Our target is a lattice parameter c of 8.4028 Å for GaInTe2 (I222), within 0.0100 Å. We vary the pressure and calculate each setting with r2SCAN in VASP 6.6.1. We restrict the search to 0, 0.5, 1 and 2 GPa, since these are the only settings at which a run is possible.

The first run, at 2 GPa, gives 8.2209 Å. The value so far is too low. Since pressure usually shortens the lattice parameters, we move to 1 GPa, which gives 8.3416 Å. The last two runs, joined by a straight line, put the target at about 0.49 GPa. We take 0.5 GPa as the nearest setting and find 8.4077 Å. With this value inside the tolerance, the search is complete after three runs.